# Finding the strain along [0001] under uniaxial stress that gives HfB2 (P6/mmm) a chosen density

We want the strain along [0001] under uniaxial stress that brings the density of HfB2 (P6/mmm) to 11.248 g/cm³. A deviation of up to 0.008 g/cm³ is accepted. The runs use PBE, in GPAW. Only a fixed set of settings is allowed: -2.4, -1.6, -0.8 and 0 %.

Run one, at −0.8 %, returns 11.143 g/cm³.

So far the value is too low. Since stretching a crystal usually lowers its density, the search moves to −2.4 %. The result is 11.252 g/cm³.

The result falls within the tolerance. No further runs are needed.